**Search over biaxial strain in the (0001) plane for a target density in Zn2SeS (P3m1)**

At what biaxial strain in the (0001) plane does the density of Zn2SeS (P3m1) come to 4.396 g/cm³, within 0.009 g/cm³? To answer this, we carried out SevenNet-l3i5 calculations with SevenNet. Only the settings 0, +1, +2 and +3 % are accessible in these calculations.

The first run, at +1 %, gives 4.506 g/cm³.

Our value is too high. We know that stretching a crystal usually lowers its density, so the next setting to try is +3 %, and it yields 4.392 g/cm³.

The result falls within the tolerance, which completes the search after two runs.